Target band gap of Ba8Sb4H2O (I4/mmm) via control of biaxial strain in the (001) plane

Target: band gap of Ba8Sb4H2O (I4/mmm) equal to 0.44 eV, tolerance 0.01 eV. Variable: biaxial strain in the (001) plane. Method: PBEsol. Program: VASP. Runs are available only at the following settings: -2.4, -1.2, 0, +1.2 and +2.4 %.

Starting at 0 %, the result is 0.50 eV. Since the value exceeds the target and a single point gives no slope, a run at −1.2 % follows. Result: 0.46 eV. Direction correct, step insufficient. Next run at −2.4 %: 0.41 eV. The search ends without a setting that satisfies the tolerance. Adjacent settings −2.4 % and −1.2 % bracket the target of 0.44 eV, but both miss it by more than the tolerance. −1.2 % comes closest, with 0.46 eV. By linear interpolation, the target would be reached at about −1.7 %.